## CaC2 (I4/mmm): the pressure that gives a chosen lattice parameter c

At which pressure does the lattice parameter c of CaC2 (I4/mmm) reach 6.274 Å, within 0.007 Å? Calculations with PBEsol in VASP answer this. Calculations can be done at 0, 2, 4, 6 and 8 GPa and at no other setting.

At 0 GPa, the first run gives 6.346 Å. It is known that pressure usually shortens the lattice parameters. With the current value too high, the search continues at 4 GPa, which yields 6.273 Å.

The result lies close enough to 6.274 Å, so the search stops after two runs. By interpolation between the runs, exactly 6.274 Å corresponds to about 3.95 GPa.